**Selecting among crystals of space group P4/nmm by their maximum zone-centre phonon frequency without LO shift**

We searched 11 crystals of space group P4/nmm for a maximum zone-centre phonon frequency without LO shift of 328.6 cm⁻¹ (within 5.0 cm⁻¹). The maximum zone-centre phonon frequency without LO shift of each candidate was computed in turn with PBE in the unnamed plane-wave code. Earlier calculations give the volume per atom for every candidate, as summarised in the following table.

```
candidate  volume per atom (Å³)
HfTaN                      14.6
ZrSnTe                     24.7
BaClF                      24.0
ZrPtP2                     16.3
BaCdPF                     22.9
SrCdPF                     20.7
CaCdPF                     18.9
YTiSi                      20.6
BaCdBiF                    27.7
LaMgBiSb                   29.3
ZrPdP2                     16.1
```

We are guided by earlier results for crystals of space group P4/nmm, in which a larger volume per atom mostly came with a lower maximum zone-centre phonon frequency without LO shift.

The first candidate is LaMgBiSb, with a maximum zone-centre phonon frequency without LO shift of 227.2 cm⁻¹. This is too low, so we turn to a crystal with a smaller volume per atom: BaCdPF, whose volume per atom is 22.9 Å³. It gives 280.4 cm⁻¹. The last two results, joined by a straight line, suggest a volume per atom of about 17.1 Å³. Among the remaining crystals, ZrPtP2 with 16.3 Å³ is closest. Its result is 328.3 cm⁻¹. The result falls within the tolerance, so this is the crystal the search was after.